# Finding the strain along [0001] under uniaxial stress that gives AlIn2N3 (P3m1) the wanted band gap

The target is a band gap of 0.860 eV for AlIn2N3 (P3m1), within 0.006 eV, and the setting to be found is the strain along [0001] under uniaxial stress. All runs use LAK in VASP. Calculations can be run only at the following settings: 0, +0.5, +1 and +1.5 %.

We start at 0 %, which gives 0.938 eV.

The starting setting sat at the edge of what is available, and the value it produced is too high. That leaves only settings on one side. Running +0.5 % next gives 0.897 eV.

A linear estimate from the last two runs puts the target at about +0.95 %. We run the nearest available setting, +1 %, and get 0.856 eV.

That is within the accepted range of the target, so the search finishes here.